**Computational search for a given band gap in crystals that contain selenium**

The search concerns which of 9 crystals that contain selenium has a band gap of 2.86 eV to within 0.07 eV. Candidates are evaluated one by one using PBE+D3(BJ) in GPAW. The geometries used here were obtained from an earlier relaxation with PBEsol.

The candidates are listed below together with their known mean atomic masses.

```json
[
  {"candidate": "Mg4Te2SeS", "structure": "Pmm2", "mean atomic mass (u)": 57.9},
  {"candidate": "In2Ag2Te3Se", "structure": "Amm2", "mean atomic mass (u)": 113.4},
  {"candidate": "AlGaIn2Se6", "structure": "Cm", "mean atomic mass (u)": 80.0},
  {"candidate": "AlGaIn2SeS3", "structure": "Pm", "mean atomic mass (u)": 62.7},
  {"candidate": "Cu2GeSe3", "structure": "Imm2", "mean atomic mass (u)": 72.8},
  {"candidate": "Hg2SeS", "structure": "Cc", "mean atomic mass (u)": 128.1},
  {"candidate": "Mg4Se3S", "structure": "Pm", "mean atomic mass (u)": 45.8},
  {"candidate": "Cd2TeSe", "structure": "P-4m2", "mean atomic mass (u)": 107.8},
  {"candidate": "CdHgSeS", "structure": "P3m1", "mean atomic mass (u)": 106.0}
]
```

Candidates are selected on the basis that, for crystals that contain selenium, earlier results mostly link a higher mean atomic mass with a smaller band gap.

The search begins with Cu2GeSe3, for which a band gap of 0.00 eV is calculated. The result lies below the target, and the next candidate is therefore Mg4Se3S, whose mean atomic mass is lower at 45.8 u. A value of 2.83 eV is obtained. The target of 2.86 eV is thus met by this crystal, and no further candidates were examined.